The question is which of 10 crystals of space group P31m that contain nitrogen has a formation energy of −1.17 eV/atom, within 0.05 eV/atom. I calculate the formation energy for one candidate at a time with LDA in CP2K. Before starting, I collect the known mean nearest-neighbour distance of each candidate from earlier calculations in a table.

```
candidate,mean nearest-neighbour distance (Å)
Al2InB3N6,1.653
Al2GaB3N6,1.634
Al6AsP2N3,2.014
Al3Ga2InN6,1.909
Al2Ga3InP3N3,2.065
Al5GaN6,1.877
Al2Ga3InAs3N3,2.086
Sc5AlN6,2.033
AlGa2In9N12,2.048
Al2Ga3InSb3N3,2.160
```

Earlier results for crystals of space group P31m that contain nitrogen show that those with a larger mean nearest-neighbour distance mostly have a higher formation energy. I use this to guide the choice of the next candidate.

The first candidate is Al5GaN6, which gives −1.62 eV/atom. Too low. The next candidate has a larger mean nearest-neighbour distance: Al6AsP2N3 (2.014 Å). The result is −0.80 eV/atom. From a straight line through the previous two points, I expect the target at a mean nearest-neighbour distance of roughly 1.952 Å. I calculate Al3Ga2InN6 (1.909 Å), the nearest one left, and obtain −1.16 eV/atom. This is the crystal sought. The search is complete.